Worked example: which biaxial strain in the (100) plane yields the wanted minimum direct gap for MgZn2O3 (I-4m2)

The task is to find the biaxial strain in the (100) plane that brings the minimum direct gap of MgZn2O3 (I-4m2) to 3.08 eV, within 0.01 eV. Each run is a calculation with HSE06@PBE in GPAW. The crystal structures were relaxed beforehand with PBEsol. Runs are possible only at the settings -1, 0, +1 and +2 %.

At 0 %, the calculation gives 3.24 eV.

This is too high. One run alone does not tell us which way to go, so we try -1 %. It gives 3.25 eV.

Going that way made things worse. So we go the other way, to +2 %, and obtain 3.08 eV.

The result at +2 %, 3.08 eV, is close enough to 3.08 eV. We stop after three runs.